### Band gap as a criterion for choosing among crystals that contain sulfur

Calculations with PBEsol in FLEUR are made, one candidate after another, to find which of 11 crystals that contain sulfur reaches a band gap of 2.0 eV within 0.1 eV. The crystal structures had previously been relaxed with HSE06, and these calculations were made on the relaxed structures.

Each candidate is listed below with its mean atomic mass, a quantity already known:

| candidate | mean atomic mass (u) |
|---|---|
| InAgSeS (R3m) | 83 |
| ZrS2 (Fd-3m) | 52 |
| ZnS (zinc blende) | 49 |
| MgS (zinc blende) | 28 |
| YAgS2 (P-42_1m) | 65 |
| CaMg2S3 (P-3m1) | 31 |
| GaCuS2 (R-3m) | 49 |
| CdPbS2 (C2/m) | 96 |
| YScAg2S4 (Cmm2) | 60 |
| BeS (P4_2/mnm) | 21 |
| Au2S (Pn-3m) | 142 |

Earlier results for crystals that contain sulfur show that those with a higher mean atomic mass mostly have a smaller band gap. This guides the choice of candidates. MgS is calculated first and gives 3.3 eV. A higher mean atomic mass is called for, as the last value was too high. For YAgS2, with a mean atomic mass of 65 u, the calculation gives 1.2 eV. A straight line through the preceding two results points to a mean atomic mass of about 51 u. The candidate nearest this value is ZrS2 (52 u), for which 0.4 eV is obtained. Against the expected tendency, ZrS2 lies further from the target. Evidently the mean atomic mass does not determine the result alone. The search proceeds. A lower mean atomic mass is called for, as the last value was too low. For CaMg2S3, with a mean atomic mass of 31 u, the calculation gives 2.7 eV. As the result exceeds the target, the next candidate should have a higher mean atomic mass. ZnS, with 49 u, gives 1.9 eV. For ZnS the result, 1.9 eV, is within the required tolerance. The search is complete after five runs.